Which pressure puts the volume per atom of GeSb2Se4 (I-4m2) at 24.652 Å³, within 0.100 Å³? Calculations with PBEsol in CP2K 2026.2 settle it. Runs are only available at 0, 2, 4, 6 and 8 GPa.

At 6 GPa the result is 24.009 Å³.

The value is too low, and since pressure lowers the volume per atom, the next run uses 2 GPa. It gives 25.393 Å³.

A linear estimate from the last two runs points to about 4.1 GPa, so I ran the nearest setting, 4 GPa: 24.654 Å³.

That is within the tolerance, so the search stops here.